The question addressed here is at which shear strain between [001] and [110] the phonon-limited electron mobility at 300 K of Si (diamond) reaches 1238 cm²/(V s), within 60 cm²/(V s), and it is answered by r2SCAN calculations in VASP. The mobility also draws on other calculations: HSE06 bands from VASP, and GGA electron–phonon couplings from Quantum ESPRESSO. Calculations are available only at 0, +1.5, +3 and +4.5 %, so the answer can be given only in terms of these settings.

At +3 %, the initial run produces 655 cm²/(V s).

With the value too low and only one point available, it is unclear which way the setting should move, so a further run is made at 0 %, where the result is 1615 cm²/(V s).

A linear estimate based on the last two runs puts the target near +1.2 %. Since the closest setting available is +1.5 %, the run is made there, with a result of 1265 cm²/(V s).

This lies within the tolerance of the target, and the search therefore ends here.